Among 15 crystals that contain strontium, which one reaches a formation energy of -1.77 eV/atom, within 0.10 eV/atom? Calculations with PBE in CP2K 2026.2 go through them one at a time.

For every candidate, earlier calculations provide the mean nearest-neighbour distance, listed below.

```
candidate	structure	mean nearest-neighbour distance (Å)
BaSrHfTiO6	Pmm2	2.1367
BaSr2Zr3O9	P4/mmm	2.2689
Sr3BiAs	Pm-3m	3.1980
Sr2ZrNbO6	P4/m	2.1806
SrNbO3	cubic perovskite	2.2062
BaSrPb2O6	Imm2	2.2906
Sr2ZrTiO6	Fm-3m	2.1657
BaSrZrSnO6	F-43m	2.2702
Sr2IrS2O2	I4/mmm	2.3836
SrSnO2	R3m	2.2512
Sr2ZrTiO6	P4/mmm	2.1615
SrTaSbO6	F-43m	2.0696
BaSrSnPbO6	I-4	2.2363
SrCaPt10	P6/mmm	2.7812
SrTiO3	R3m	2.0562
```

In earlier results for crystals that contain strontium, a higher formation energy mostly came with a larger mean nearest-neighbour distance, so the mean nearest-neighbour distance serves as a guide.

We start with BaSrSnPbO6. Its formation energy comes out at -1.88 eV/atom. Below target. Next is BaSrZrSnO6, chosen for its larger mean nearest-neighbour distance (2.2702 Å), and it gives -2.69 eV/atom. The value for BaSrZrSnO6 drifted away from the target despite its mean nearest-neighbour distance. So mean nearest-neighbour distance is not all that matters, and the search carries on. Since the value falls short, we turn to Sr2IrS2O2, with a larger mean nearest-neighbour distance of 2.3836 Å. The result is -1.54 eV/atom. By a straight line through the two latest points, the target corresponds to a mean nearest-neighbour distance of about 2.3609 Å. We pick BaSrPb2O6, at 2.2906 Å, and get -1.70 eV/atom. This crystal meets the target, so the search is done.